### Finding the biaxial strain in the (0001) plane at which MgZnO2 (P-6m2) reaches a target volume per atom

We search for the biaxial strain in the (0001) plane at which the volume per atom of MgZnO2 (P-6m2) equals 10.22 Å³ within 0.02 Å³, using PBEsol+U in VASP 6.6.1. Runs can only be done at -3, -2, -1 and 0 %. Nothing in between is available.

The search begins at 0 %, with a result of 10.58 Å³. So far the result is too high. It is known that stretching a crystal usually gives it more volume. This points to -1 % as the next setting, and it gives 10.45 Å³. From a linear estimate through the last two points, the target lies near -2.8 %. The closest available setting, -3 %, yields 10.22 Å³. This meets the tolerance, which ends the search after three runs.